Which pressure brings Y2PF3 (Cmmm) to the wanted volume per atom?

We look for the pressure at which the volume per atom of Y2PF3 (Cmmm) reaches 23.341 Å³, within 0.090 Å³, and answer this with PBEsol calculations in GPAW 26.7.0. We restrict the search to 0, 2, 4 and 6 GPa, since the setup allows runs at these settings only.

We start at 2 GPa and get 22.636 Å³.

The result so far is too low. Since pressure lowers the volume per atom, the search moves to 0 GPa, which gives 23.333 Å³. The value is close enough to 23.341 Å³, so no further runs follow.